Our search covers 15 crystals that contain selenium. The target is a maximum zone-centre phonon frequency without LO shift of 219 cm⁻¹ with a tolerance of 7 cm⁻¹. Each step is one calculation with LDA in CP2K. The mean atomic mass is already known for every candidate. It is listed below.

| candidate | structure | mean atomic mass (u) |
|---|---|---|
| Cu2ZnSnSe4 | I-42m | 78 |
| Bi2Sb4Te3Se6 | C2/m | 117 |
| MoTeSe | R3m | 101 |
| ZnSnSe2 | P-4m2 | 86 |
| In2TeSe | P4/mmm | 109 |
| ZnHg3Se4 | Amm2 | 123 |
| SnPbSe2 | P4/nmm | 121 |
| Bi2Sb2Te5Se | Pm | 138 |
| SnSe2 | CdI2 type | 92 |
| Ge2Sb2Se5 | P-3m1 | 87 |
| InSbTe2Se | R3m | 114 |
| TlAgSe2 | I-42d | 118 |
| GaInSe3 | R32 | 84 |
| GeSb4Se4 | P-3m1 | 97 |
| Zn2SeS | P3m1 | 60 |

A trend from earlier results guides the choice. Among crystals that contain selenium, those whose mean atomic mass is higher mostly have a maximum zone-centre phonon frequency without LO shift that is lower. The first candidate is ZnSnSe2, which gives 193 cm⁻¹. We are below the target, so the next crystal should have a lower mean atomic mass. Cu2ZnSnSe4 fits, with 78 u, and gives 231 cm⁻¹. A linear estimate from the last two results points to a mean atomic mass of about 81 u. Among the remaining crystals, GaInSe3 is closest at 84 u, and it yields 221 cm⁻¹. This crystal meets the target of 219 cm⁻¹. The search took three runs.